This memo describes a search for the biaxial strain in the (100) plane at which LaVO4 (I4_1/amd) has a minimum direct gap of 3.156 eV, with a tolerance of 0.005 eV. The calculations use PBE+U in SIESTA. Prior to these calculations, all structures were relaxed with PBE. Calculations are available only at the following settings: -1, 0, +1 and +2 %.

The first run, at 0 %, gives 3.192 eV.

The result lies above the target. To establish the direction, a second run is carried out at -1 %, which yields 3.233 eV.

From a straight line through the previous two points, the target should be reached at roughly +0.9 %. The next run, at +1 %, gives 3.159 eV.

The result agrees with the target of 3.156 eV within the tolerance, so no further runs are needed.